We searched for the pressure that gave Be (hcp) a density of 2.18 g/cm³, within 0.02 g/cm³. The calculations used PBE in the unnamed code. Runs were possible only at -2, -1, 0, 0.9, 2.1, 4.5, 9, 15, 22.5 and 30 GPa.

First we tried 0 GPa. That gave 1.89 g/cm³. So far the result was too low. It is known that pressure raises the density. That pointed to 2.1 GPa as the next setting. The run gave 1.92 g/cm³. We drew a straight line through the last two results. It hit the target near 20.30 GPa. We ran the closest setting, 22.5 GPa, and got 2.19 g/cm³. That met the tolerance. The search was over after three runs.